**Finding the pressure at which HgBiO2 (P6_3/mmc) attains a chosen lattice parameter a**

I sought the pressure at which the lattice parameter a of HgBiO2 (P6_3/mmc) reaches 3.530 Å within 0.006 Å, using BLYP calculations in SIESTA. Calculations can be carried out only at the following settings: 0, 1.5, 3 and 6 GPa.

My first run used 0 GPa and gave a value of 3.661 Å. Given that pressure usually shortens the lattice parameters, and that the value so far was too high, the appropriate next setting was 3 GPa. At this setting I found 3.594 Å. A straight line through the last two runs reaches the target at about 5.9 GPa. The nearest available setting is 6 GPa, which gave 3.533 Å. I consider the search complete at 6 GPa, where I obtain 3.533 Å. In all, it required three runs.

For reference, I give every run in the following table, in the order in which it was performed.

| pressure (GPa) | a (Å) |
|---|---|
| 0 | 3.661 |
| 3 | 3.594 |
| 6 | 3.533 |